**Worked example: which biaxial strain in the (001) plane yields the wanted mean nearest-neighbour distance for In2AsP (Cm)**

The mean nearest-neighbour distance of In2AsP (Cm) depends on the biaxial strain in the (001) plane. We look for the biaxial strain in the (001) plane at which it equals 2.589 Å, within 0.001 Å. All runs use GFN1-xTB in tblite 0.8.0. The allowed settings are -0.8, 0, +0.8 and +1.6 %, and no others.

The first run is at -0.8 %. It gives 2.582 Å.

Physics helps here: stretching a crystal usually moves its atoms apart. The current value is too low. So we move to 0 %. Its result is 2.589 Å. That is close enough to 2.589 Å. No further run is needed.